Using r2SCAN in VASP, we calculate the formation energy of 14 crystals that contain barium one at a time until we find one at -2.7739 eV/atom, within 0.1000 eV/atom. For each candidate, the mean nearest-neighbour distance is known from previous calculations, as listed below.

| candidate | mean nearest-neighbour distance (Å) |
|---|---|
| BaNaVF6 (P312) | 2.0563 |
| BaSrTaSnO6 (P4/mmm) | 2.1990 |
| Ba2In2O5 (Ima2) | 2.2179 |
| BaSrScTaO6 (F-43m) | 2.1846 |
| BaTiSe3 (P4mm) | 2.6654 |
| Cs2BaSnBr2Cl4 (I4/mmm) | 3.1018 |
| BaMgAsF (P4/nmm) | 2.6637 |
| BaSrSi (half-Heusler) | 3.3941 |
| KBaTa2O6 (Fm-3m) | 2.1911 |
| Ba4Sb3 (I-43d) | 3.5238 |
| Ba3HfSn2S9 (Cmmm) | 2.6892 |
| BaHfN2 (P4/nmm) | 2.2277 |
| BaSrTi2Te6 (P-6m2) | 2.9825 |
| Ba3Ca (Fm-3m) | 4.2441 |

For crystals that contain barium, previous results suggest that the mean nearest-neighbour distance and the formation energy tend to rise together: a larger mean nearest-neighbour distance mostly means a higher formation energy. The search makes use of this.

We started with Cs2BaSnBr2Cl4, which gives -2.0215 eV/atom.

That is too high, so the next candidate should have a smaller mean nearest-neighbour distance. We chose BaMgAsF, whose mean nearest-neighbour distance is 2.6637 Å, and it gives -2.3368 eV/atom.

Drawing a straight line through the last two results, we expect the target at a mean nearest-neighbour distance of roughly 2.0564 Å. BaNaVF6, with 2.0563 Å, is the nearest remaining candidate and gives -3.5641 eV/atom.

This falls short of the target. A candidate with a larger mean nearest-neighbour distance is needed, and Ba2In2O5, with a mean nearest-neighbour distance of 2.2179 Å, gives -2.3541 eV/atom.

A linear estimate from the two most recent results gives a mean nearest-neighbour distance of about 2.1618 Å. The nearest remaining crystal is BaSrScTaO6, with 2.1846 Å, and it gives -3.5055 eV/atom.

The result is below the target, which points to a crystal with a larger mean nearest-neighbour distance. Next is BaSrTaSnO6 (2.1990 Å), giving -2.8131 eV/atom.

That matches the target of -2.7739 eV/atom within the tolerance, and the search ends after six runs.